### Finding a target density among crystals that contain silicon

Which of 14 crystals that contain silicon has a density of 5.372 g/cm³, within 0.300 g/cm³? The density is calculated with PBEsol in VASP, one candidate at a time. We already know the mean atomic mass of every candidate. The values are listed here.

```
candidate     structure  mean atomic mass (u)
CoSi        zinc blende                  43.5
BaMn2Si2         I4/mmm                  60.7
Nb2Si3C5            R3m                  33.0
Ru6SiGe2            P-6                  86.6
Si6Ge7Sn            R3m                  56.8
BaIn2Si2           P4mm                  84.6
SiGeSnN4     I2_12_12_1                  39.4
La2SiGe            Amm2                  94.6
RuSi               R-3m                  64.6
Si7PbC8              Pm                  31.2
LaIr3Si2         P6/mmm                 128.6
Mg4ZrSiO8          C2/m                  24.6
CoPt3Si3Ge           Pm                 100.1
ZrCoRuSi2         I-4m2                  61.5
```

Earlier results for crystals that contain silicon show that those with a higher mean atomic mass mostly have a higher density. This guides the choice of candidate.

The first candidate is Si6Ge7Sn. Its density comes out at 4.258 g/cm³.

This is too low. So a crystal with a higher mean atomic mass is next: RuSi, with a mean atomic mass of 64.6 u. It gives 8.307 g/cm³.

A straight line through the last two results puts the target at a mean atomic mass of about 58.9 u. Of the crystals left, BaMn2Si2 comes nearest, with 60.7 u. It gives 5.201 g/cm³.

This is the crystal that was sought.